**Searching among crystals that contain aluminium for a target band gap**

Out of 11 crystals that contain aluminium, I looked for one with a band gap of 0.460 eV, within 0.100 eV. Each candidate was calculated in turn using PBEsol in Quantum ESPRESSO.

For each candidate, the known mean atomic mass is shown in the table below.

```
candidate          mean atomic mass (u)
BaAlPO3F2 (P-62c)                    35
Al4AsN3 (P3m1)                       28
CaAl2C2 (P-3m1)                      24
AlGaAg2S4 (I-4)                      55
YSc3Al2O9 (P3m1)                     28
TiAl2W (Pmmm)                        71
Sc2AlN3 (P3m1)                       26
Al7GaN8 (P3m1)                       23
AlGaB3N5 (R3m)                       20
AlPO4 (P2_1)                         20
ZrAlNi2 (Heusler)                    59
```

For crystals that contain aluminium, earlier results suggest that a higher mean atomic mass usually goes with a smaller band gap. This trend helped to decide which candidate to try next. The calculation for AlPO4, the first candidate, gives 5.544 eV. As this is too high, a crystal with a higher mean atomic mass was needed, and TiAl2W, at 71 u, gives 0.000 eV. Since the result is too low, I moved to ZrAlNi2, whose mean atomic mass is lower at 59 u, and this gives 0.000 eV. As this is too low, a crystal with a lower mean atomic mass was needed, and BaAlPO3F2, at 35 u, gives 0.484 eV. This is within the tolerance, so this crystal is the one that was being looked for.